The question here is at which share of Si replaced by Ge the transverse speed of sound of Si (diamond) reaches 3.41 km/s, within 0.10 km/s. We'll answer it with PET-OMAD-S calculations in UPET. The runs are limited to 0, 25, 50, 87.5 and 100 %, with nothing in between.

We start at 87.5 % and get 2.86 km/s. The value is below the target, but one run doesn't tell us which way to move. At 50 % we get 3.43 km/s. This is close enough to 3.41 km/s, within the tolerance, so the search is done after two runs. Interpolated between the runs, the setting for exactly 3.41 km/s would be around 51.3 %.